Finding the share of Si replaced by V that gives SiC (zinc blende) a chosen lattice parameter a

The question here is at which share of Si replaced by V the lattice parameter a of SiC (zinc blende) reaches 4.3868 Å, to within 0.0020 Å. We answer it with r2SCAN calculations in the unnamed code. Only a fixed set of settings is available for the runs, namely 0, 3.7, 6.25 and 12.5 %.

A first run at 3.7 % returns 4.3659 Å. The value is too low so far. Since one result says nothing about the direction, we try a second setting, 6.25 %, and obtain 4.3726 Å. Assuming the result changes linearly through the last two runs, the target lies at about 11.7 %. Using the nearest possible setting, 12.5 %, we obtain 4.3880 Å. That is close enough to the target of 4.3868 Å, and no further runs were needed. In total the search took three runs.